Using the unnamed code with PBEsol, we calculate the work function of 12 films with (11-20) faces that contain copper one by one until one comes to 4.411 eV, within 0.020 eV. Earlier calculations already provide the mean nearest-neighbour distance for every candidate, listed here.

| candidate | crystal structure | film | mean nearest-neighbour distance (Å) |
|---|---|---|---|
| Al3Co3Cu3Ir(11-20) | – | 8 Å, Co at the surface | 2.370 |
| CoNiCu(11-20) | P3m1 | 3.7 Å | 2.332 |
| CoNiCu4(11-20) | R-3m | 5.7 Å | 2.306 |
| Al4CuPt(11-20) | R-3m | 4.1 Å | 2.449 |
| AlNiCu(11-20) | P3m1 | 8.0 Å | 2.395 |
| CoCu2Ag(11-20) | P-6m2 | 5.2 Å | 2.421 |
| CuAuSn2(11-20) | P-6m2 | 4.2 Å | 2.568 |
| ScInCu(11-20) | P6_3/mmc | 9.0 Å | 2.688 |
| Al3Cu3Ag(11-20) | R3m | 6.9 Å | 2.542 |
| CoCu2Ru(11-20) | P3m1 | 3.9 Å | 2.388 |
| Sr5Al3Cu2Ge5(11-20) | – | 11 Å, Cu at the surface | 2.650 |
| MgZnCuP2(11-20) | – | 8 Å, Cu at the surface | 2.357 |

For films with (11-20) faces that contain copper, earlier results link a larger mean nearest-neighbour distance to a smaller work function in most cases. Candidates are picked with this in mind.

The first result, for CoCu2Ru(11-20), is 4.465 eV. Since the value is above the target, we turn to AlNiCu(11-20), with a larger mean nearest-neighbour distance of 2.395 Å. It returns 4.413 eV. That meets the target of 4.411 eV within the tolerance. The search ends here, after two runs.